The task is to determine at which biaxial strain in the (100) plane the band gap of Ge2SnTe3 (Cm) comes to 0.340 eV within 0.010 eV. Each run is an r2SCAN calculation in VASP 6.6.1. Before these calculations, the structures were relaxed with PBE, a different method. Runs are available only at -3, -2, -1 and 0 %, and no intermediate settings may be used.

We begin at 0 % and obtain 0.465 eV.

The first run sat at the very edge of the available settings, and its value came out too high. That leaves only one direction in which to move, so the next run uses -1 %. The result is 0.338 eV.

Since this is close enough to the target of 0.340 eV, no further runs are needed.

To hit 0.340 eV exactly, interpolation between the runs suggests a setting of about -0.98 %.